Tuning the static permittivity of MgAl2O4 (R3m) through the share of Al replaced by Ga

To find the share of Al replaced by Ga at which MgAl2O4 (R3m) has a static permittivity of 10.44, within 0.10, a series of PBEsol calculations was run in the unnamed code. Runs can be performed at 0, 25, 50, 75 and 100 %, and at no settings in between.

We start at 0 %, where the calculation yields 8.76.

The opening run sat at one end of the available settings, and the value it produced was too low. The remaining candidates all lie on one side, so 50 % comes next. Its result is 9.63.

A straight line through the last two runs reaches the target at about 97 %. The nearest available setting is 100 %, which gives 10.75.

From the last two runs, a linear estimate puts the target at about 86 %. The closest setting available is 75 %, and there the result is 10.19.

Both neighbouring settings, 75 % and 100 %, miss the tolerance, although the target of 10.44 lies between their results. The search therefore reports 75 % as the closest, with 10.19. Interpolating linearly between the two results gives an estimate of about 86 %.